This search looks for the share of P replaced by N that gives BP (zinc blende) a bulk modulus of 173.80 GPa, within 10.00 GPa. Each run is a calculation with PBEsol in VASP 6.6.1. The calculations could be run only at 0, 33.3, 66.7 and 100 %.

We start at 33.3 %. The result is 207.45 GPa. The result lies above the target. A second run, at 66.7 %, is needed to find the direction. It yields 272.07 GPa.

The step took the value further from the target. So we try 0 %, on the opposite side. There the value is 169.21 GPa. That counts as a match for 173.80 GPa. The search stops after three runs.